To find the strain along [001] under uniaxial stress that brings the transverse strain of Zn7HgTe7Se (Pm) to 0.46 % within 0.04 %, runs with PET-OMat-S in UPET 0.3.1 are made at several settings. Runs could be performed at -2, -1, +1 and +2 % and at no other settings.

The search begins at -1 %, which gives 0.21 %.

The value so far was too low. Since a crystal that is stretched in one direction usually shrinks across it, the next run moved to -2 %, which gave 0.44 %. The result falls within the tolerance, which concluded the search.